**Selecting from crystals that contain aluminium by maximum zone-centre phonon frequency without LO shift**

Using VASP with rev-vdW-DF2, the workflow calculates the maximum zone-centre phonon frequency without LO shift of 11 crystals that contain aluminium one by one until it finds a value of 690 cm⁻¹, within 10 cm⁻¹.

The following table gives the volume per atom of the candidates, taken from calculations made earlier.

| candidate | volume per atom (Å³) |
|---|---|
| AlSe (P-6m2) | 25.1 |
| AlGaSbP (Pmm2) | 24.8 |
| Al2TlPC (P4mm) | 19.9 |
| AlFe3C (Pm-3m) | 10.4 |
| AlPS4 (I222) | 24.1 |
| Al2SeS (Cm) | 23.8 |
| Al2PN (P-3m1) | 11.8 |
| Al2PN (Amm2) | 15.2 |
| AlB2N3 (R-3c) | 10.3 |
| AlSiPS (P3m1) | 21.3 |
| Al3Mo (I4/mmm) | 15.0 |

The choice is guided by earlier results for crystals that contain aluminium, where the maximum zone-centre phonon frequency without LO shift is mostly lower when the volume per atom is larger.

1. Beginning with Al3Mo, the workflow obtains a maximum zone-centre phonon frequency without LO shift of 370 cm⁻¹.
2. With the last result too low, AlB2N3 is chosen next for its smaller volume per atom of 10.3 Å³. Its calculation gives 1181 cm⁻¹.
3. The linear estimate from the last two results is a volume per atom of about 13.1 Å³. Among those left, Al2PN (P-3m1) lies closest (11.8 Å³) and gives 490 cm⁻¹.
4. A straight line through the last two results puts the target at a volume per atom of about 11.4 Å³. Of the remaining candidates, AlFe3C comes closest with 10.4 Å³, and it gives 692 cm⁻¹.

This crystal is therefore the one the search was looking for, and the search ends after four runs.